Screening crystals of three elements for a target transverse speed of sound

This search looks for a transverse speed of sound of 2.90 km/s, within 0.07 km/s, among 14 crystals of three elements. Each candidate is calculated in turn, using MACE-MPA-0 in MACE 0.3.16.

The table lists the mean nearest-neighbour distance of each candidate from earlier calculations.

| candidate | structure | mean nearest-neighbour distance (Å) |
|---|---|---|
| In2Ni3Au | I4mm | 2.56 |
| In2CuO4 | spinel | 2.10 |
| ZnRuAs2 | R3m | 2.40 |
| TiMnSb2 | P-3m1 | 2.74 |
| GaIn3Sb4 | P-43m | 2.76 |
| AlCu2Pt | I-4m2 | 2.63 |
| GdNiBi | half-Heusler | 2.83 |
| In2SeS | Pmn2_1 | 2.59 |
| Sc2ZnO4 | spinel | 2.07 |
| CuAg2Bi | P3m1 | 2.78 |
| Cr2AlSi | P6_3/mmc | 2.51 |
| Fe2Ni3Pt2 | I4/mmm | 2.57 |
| TaVSi2 | R-3m | 2.43 |
| Mg2AuAs | Heusler | 2.91 |

The search relies on a rule for crystals of three elements. From earlier results, those with a larger mean nearest-neighbour distance mostly show a lower transverse speed of sound.

The search begins with Fe2Ni3Pt2, which gives 2.56 km/s.

Below the target, so we move to a smaller mean nearest-neighbour distance. TaVSi2 has 2.43 Å and gives 2.86 km/s.

This is the one that was looked for. The search stops after two runs.